**Finding a crystal with a chosen density among crystals that contain manganese**

The aim is to find which of 13 crystals that contain manganese has a density of 5.2 g/cm³, within 0.3 g/cm³. The density is calculated for one candidate at a time with PBE in GPAW.

The candidates and their known mean atomic masses are listed in the table.

| candidate | structure | mean atomic mass (u) |
|---|---|---|
| MnCo | CsCl type | 56.94 |
| VMnSb2 | P-3m1 | 87.35 |
| MnCoNi6 | P4/mmm | 58.25 |
| Ba2MnSnO6 | P-3m1 | 54.43 |
| MnFeNi3Pt3 | P4mm | 109.01 |
| MnSe2 | Fd-3m | 70.96 |
| Mn4GeS8 | F-43m | 42.22 |
| Mn3ZnF8 | P2/m | 31.85 |
| MnAl2Fe | P4/mmm | 41.19 |
| MnGaCo2 | Heusler | 60.63 |
| NaMnF4 | P2_1/c | 25.65 |
| MnCo2RuSi2 | P-3m1 | 55.01 |
| MnFeNi4Pt2 | P-4m2 | 91.96 |

Earlier results for crystals that contain manganese show that those with a higher mean atomic mass mostly have a higher density. This was used to guide the choice of the next candidate.

Starting with MnCoNi6, the calculated density is 8.6 g/cm³. The value lies above the target. The next candidate, Mn3ZnF8, has a lower mean atomic mass of 31.85 u and gives 4.0 g/cm³. From a straight line through the last two results, the target should lie at a mean atomic mass of about 38.74 u. MnAl2Fe, at 41.19 u, is the nearest of those left and gives 5.5 g/cm³. This is within the tolerance, and the search ended after three runs with this crystal.